Task: find the strain along [1-100] under uniaxial stress at which the volume per atom of TiMoS4 (P-6m2) reaches 17.872 Å³, within 0.010 Å³. Calculations with PBE+D3(BJ) in VASP 6.6.1. Runs are available only at -0.75, 0, +0.75 and +1.5 %.

Initial setting +0.75 %, result 17.799 Å³. Because stretching a crystal usually gives it more volume, a value that is too low calls for a step toward +1.5 %. Run at +1.5 %: 17.877 Å³. This is within the tolerance around the target of 17.872 Å³, so the search ends here after two runs. Interpolation between the bracketing runs gives about +1.452 % for 17.872 Å³.